## A search over the biaxial strain in the (0001) plane for a target mean nearest-neighbour distance in NbMoN2 (P-3m1)

Here I looked for the biaxial strain in the (0001) plane that gives NbMoN2 (P-3m1) a mean nearest-neighbour distance of 2.158 Å, allowing a deviation of 0.003 Å. All runs used PBEsol in Quantum ESPRESSO 7.5. Since the calculations can only be done at -3, -1.5, 0, +1.5 and +3 %, the question really comes down to which of these settings gets closest.

Starting at +1.5 %, the value is 2.174 Å.

The current result is too high, and stretching a crystal usually moves its atoms apart. Putting those two together, the next setting to try was -1.5 %. It gave 2.147 Å.

Drawing a straight line through the last two results puts the target at roughly -0.3 %. The closest setting I could use is 0 %, and it gives 2.160 Å.

That is close enough to 2.158 Å, so no further runs were needed.